## Searching among crystals that contain aluminium for a target formation energy

The task is to find, among 12 crystals that contain aluminium, a crystal whose formation energy is -0.8175 eV/atom, within 0.0200 eV/atom. Each candidate is calculated in turn with LDA as implemented in GPAW. Earlier calculations provide the volume per atom for every candidate. These values are collected below.

```
candidate           volume per atom (Å³)
Al2Pt (I4/mmm)                     14.66
LaTiAlGeO6 (F-43m)                 10.73
Ti2AlGa (Pmm2)                     15.00
Al3Ag (P-6m2)                      15.91
Al4AsP3 (Pmm2)                     20.63
GaAl3As4 (P-43m)                   22.37
AlGaAsP (Pmc2_1)                   21.18
AlGa2As2P (Imm2)                   21.56
Al2GaAs2P (P3m1)                   21.57
Al2InAs2N (I-4m2)                  18.49
InAlN2 (P3m1)                      12.55
AlGaTeSe (P3m1)                    26.38
```

Earlier results for crystals that contain aluminium show that those with a larger volume per atom mostly have a higher formation energy. This tendency guides the choice among the candidates.

A first calculation for Al2GaAs2P yields -0.4566 eV/atom. The result lies above the target. Moving to a smaller volume per atom, we calculate Al2InAs2N (volume per atom 18.49 Å³) and find -0.4266 eV/atom. The result for Al2InAs2N moved away from the target, against the rule of thumb, so the volume per atom is not all that counts. The search continues. Since the result is too high, the next candidate should have a smaller volume per atom. We choose Al3Ag, with 15.91 Å³, and obtain -0.0430 eV/atom. Against the expected trend, Al3Ag moves the result away from the target, which shows that the volume per atom is not all that counts. We continue the search. With the result above the target, we continue with LaTiAlGeO6, whose volume per atom is smaller at 10.73 Å³. It gives -3.0171 eV/atom. A linear estimate from the last two results places the target near a volume per atom of 14.56 Å³. The closest remaining candidate is Al2Pt (14.66 Å³), which yields -0.7214 eV/atom. Because this is too high, the search moves to InAlN2, a crystal with a smaller volume per atom of 12.55 Å³. Its result is -0.8305 eV/atom. The search thus ends with this crystal, which meets the target within the tolerance.